This section describes how I searched for the pressure at which the band gap of ZnO (wurtzite) equals 0.816 eV within 0.005 eV, with calculations at the PBEsol level in Quantum ESPRESSO. Only 0, 4, 8 and 12 GPa can be used as settings.

The first run, at 4 GPa, gives 0.758 eV. Because the result is too low and a single point gives no direction, the next run was at 12 GPa. It yields 0.818 eV. That is close enough to the target of 0.816 eV, and no further runs were needed. Interpolated between the calculated points, the setting for exactly 0.816 eV is roughly 11.73 GPa.